Band gap of Si3GeO8 (Cmmm) as a function of strain along [010] under uniaxial stress

At which strain along [010] under uniaxial stress does the band gap of Si3GeO8 (Cmmm) reach 4.33 eV, within 0.01 eV? We answer this with r2SCAN calculations in VASP 6.6.1. The underlying crystal structures were obtained by relaxation with PBE. Calculations are available only at -2.25, -1.5, -0.75 and 0 %.

We begin at -0.75 % and obtain 4.41 eV. The result lies above the target. To find the direction, we calculate at -2.25 % and obtain 4.57 eV. A straight line through the last two runs reaches the target at about 0.00 %. The nearest available setting, 0 %, gives 4.33 eV. This satisfies the tolerance, and the search is complete after three runs.